The task in this exercise is to find the biaxial strain in the (001) plane that brings the volume per atom of Fe2Co (Fmmm) to 11.193 Å³, to within 0.020 Å³, using PBE as implemented in VASP. Calculations are available only at the following settings: -3, -2, -1 and 0 %.

At -1 %, the first result is 11.330 Å³.

Recall that stretching a crystal usually gives it more volume. The value so far being too high, the next run takes -2 %, and the result is 11.181 Å³. This is within the tolerance, so the search ends.